## Finding a target effective electron mass among crystals of 5 elements

Which of 8 crystals of 5 elements has an effective electron mass of 0.58 mₑ, within 0.02 mₑ? We calculate the effective electron mass with PBEsol+U in VASP, one candidate at a time. The table below lists the band gap of every candidate, taken from earlier calculations.

| candidate | band gap (eV) |
|---|---|
| MgZnAlCuTe4 (I-4) | 1.6 |
| BaSrZnTeO6 (F-43m) | 1.1 |
| Mg2ZnHgTe3S (Cm) | 1.0 |
| MgZnSiGeP4 (I-4) | 1.2 |
| ZnAl2Ga2CdO8 (Imm2) | 2.6 |
| ZrHfTiGeO8 (P222) | 3.1 |
| Mg2ZnHgTe2S2 (Fmm2) | 1.0 |
| ZnAl3GaCdO8 (R3m) | 2.9 |

To choose among the candidates, the search uses what earlier results show for crystals of 5 elements, namely that a larger band gap mostly comes with a larger effective electron mass. A first calculation for ZnAl2Ga2CdO8 yields 0.27 mₑ. The result lies below the target. We therefore turn to ZrHfTiGeO8, whose band gap of 3.1 eV is larger, and obtain 2.22 mₑ. A straight line through the last two results puts the target at a band gap of about 2.7 eV. Among the crystals left, ZnAl3GaCdO8 comes nearest with 2.9 eV, and it gives 0.30 mₑ. The results collected so far and the rule behind the search point to a band gap between 2.9 eV and 3.1 eV. The untried candidates do not reach into this window, so the search closes without a find. Of the crystals computed, ZnAl3GaCdO8 comes closest, with 0.30 mₑ.